The question for B6P (R-3m) is at which biaxial strain in the (10-10) plane its density reaches 2.61 g/cm³, within 0.01 g/cm³. We answer it with CHGNet 0.3.0 calculations in the chgnet package. The available settings are -2, -1, 0, +1 and +2 %, and any answer must come from this list.

Our first calculation was done at 0 %. It gives 2.59 g/cm³. Our current value was too low. Physics helps here: stretching a crystal usually lowers its density. That fixes the side of the next setting, -2 %, and the run there gave 2.64 g/cm³.

Drawing a straight line through the last two results puts the target at roughly -0.8 %. The next run was therefore at -1 %, the nearest available setting, and gives 2.61 g/cm³. This lies close enough to the target value of 2.61 g/cm³, so no further runs are needed.